Searching crystals of four elements for a wanted entropy at 298 K

In this part we want to find which of 10 crystals of four elements has an entropy at 298 K of 40.2 J/(K·mol of atoms), within 0.5 J/(K·mol of atoms). The entropy at 298 K is calculated for one candidate at a time with PET-OMAD-S in UPET 0.3.1. For every candidate the mean atomic mass is already known, and we list it here.

| candidate | mean atomic mass (u) |
|---|---|
| YScGaN3 (P3m1) | 40.93 |
| Mg4Ag3PdSb4 (P-43m) | 84.52 |
| Zn2CdTeSe2 (P3m1) | 88.12 |
| K4Mg4SbP3 (I4mm) | 39.02 |
| MgZnSeS (P3m1) | 50.18 |
| Hf4Si3GeS4 (I-42m) | 83.26 |
| Rb2NaRhF6 (Fm-3m) | 41.08 |
| ZnBeTeSe (R3m) | 70.24 |
| Sr6SnPbO2 (Fm-3m) | 88.36 |
| Sr5CaBi2N2 (I4/mmm) | 92.42 |

Among crystals of four elements, earlier results show that a higher entropy at 298 K is mostly found where the mean atomic mass is higher. This guided our choice. First we calculated Mg4Ag3PdSb4: 38.8 J/(K·mol of atoms). Since this is too low, the next candidate should have a higher mean atomic mass. We chose Sr6SnPbO2 (88.36 u) and got 40.4 J/(K·mol of atoms). That is close enough, so this is the one.